**Crystals of 5 elements: a search on Young's modulus**

Question: which of 11 crystals of 5 elements has a Young's modulus of 225.2 GPa, within 6.0 GPa? We calculate the Young's modulus one candidate at a time, using SevenNet-l3i5 in SevenNet. Earlier calculations give the volume per atom of each candidate. The table below lists them.

| candidate | volume per atom (Å³) |
|---|---|
| Zr3HfNb2C3N3 (P31m) | 12.14 |
| Al2GaIn5As2P6 (Cm) | 24.88 |
| HfTiTaNbO8 (Cmm2) | 12.07 |
| LuScAlBiO6 (R3) | 12.39 |
| ZrHfSiGeO8 (P2) | 10.36 |
| Sc2GaInSi4O14 (C2) | 11.67 |
| BaSrTaInO6 (F-43m) | 14.46 |
| LaYTaNbO8 (P2) | 13.39 |
| Zn2Al2GaInO8 (C2/m) | 10.88 |
| BaSrTiSnO6 (P4/mmm) | 13.48 |
| Ga4In2Sb4AsP (Pm) | 29.05 |

For crystals of 5 elements, earlier results link volume per atom and Young's modulus. As the volume per atom rises, the Young's modulus usually falls. The choice follows that link.

The first candidate is BaSrTaInO6. Its Young's modulus comes out as 104.1 GPa.

Since the value is too low, we look for a smaller volume per atom. ZrHfSiGeO8 has 10.36 Å³. It gives 226.9 GPa.

The result is close enough to the target. So this crystal is the one we wanted.